For InAs (zinc blende), we search for the share of In replaced by Ga that brings the mean nearest-neighbour distance to 2.47 Å. A result within 0.01 Å counts as a match. The method is PET-MAD-S 1.6+D3(BJ), and the program is UPET. The runs are limited to 0, 25, 50, 75 and 100 %.

We begin with a run at 25 %. It gives 2.53 Å. That is too high. To find out which way to go, we make a second run at 75 %. The result is 2.48 Å. The target of 2.47 Å is met at 75 %, with 2.48 Å. In total we made two runs.